Pressure needed for a given minimum optical phonon frequency of Zn2TeSe (P3m1)

Which pressure gives Zn2TeSe (P3m1) a minimum optical phonon frequency of 33 cm⁻¹, within 1 cm⁻¹? Runs with PBEsol in GPAW are used to find it. Runs are available only at 0, 2, 4, 6 and 8 GPa.

Run one is at 0 GPa and gives 44 cm⁻¹. The starting setting was the most extreme one available. Its value exceeded the target. Settings on the far side do not exist, so the search moved the other way. With 2 GPa, the value is 41 cm⁻¹. A straight line through the last two runs reaches the target at about 7.3 GPa. The nearest available setting is 8 GPa. It gives 28 cm⁻¹. From a straight line through the last two runs, the target lies at about 5.7 GPa. At 6 GPa, the nearest setting, the result is 33 cm⁻¹. The search finished after four runs. The last result is within the tolerance.